Calculations with PBE+D3(BJ), run in VASP, are made one candidate at a time to find which of 13 crystals that contain molybdenum reaches a formation energy of −0.45 eV/atom, within 0.02 eV/atom.

Earlier calculations give the volume per atom for every candidate, as shown in the table.

| candidate | structure | volume per atom (Å³) |
|---|---|---|
| ReMoS4 | Cm | 17.1 |
| MoTeSe | R3m | 21.8 |
| ReMo3Se2S6 | Cm | 17.8 |
| Mo4TeSe7 | Pm | 20.3 |
| Mo2SeS3 | P2/m | 17.9 |
| Mo2TeSe2S | P-3m1 | 20.1 |
| VMo3Se3S5 | P3m1 | 18.0 |
| NbMoS4 | R3m | 17.7 |
| WMoSe2S2 | Cm | 18.6 |
| Mo4Te3SeS4 | Cm | 20.1 |
| ZrMo3Te5Se3 | Pm | 23.2 |
| ReWMo2Se8 | Pmm2 | 19.7 |
| LiMo3S6 | P-3m1 | 15.9 |

Earlier results indicate that, for crystals that contain molybdenum, the formation energy is mostly higher where the volume per atom is larger. The choice of candidates follows this pattern. For ReWMo2Se8, the first candidate, the calculated formation energy is −0.51 eV/atom. The value falls short of the target, so the next choice is Mo2TeSe2S, whose volume per atom is larger at 20.1 Å³. Its result is −0.62 eV/atom. Against expectation, Mo2TeSe2S gives a value further from the target, so the volume per atom is only part of the picture. The search continues. To bring the value up, the search moves to a larger volume per atom. With 21.8 Å³, MoTeSe is chosen, and it gives −0.45 eV/atom. This crystal meets the target within the tolerance, which ends the search after three runs.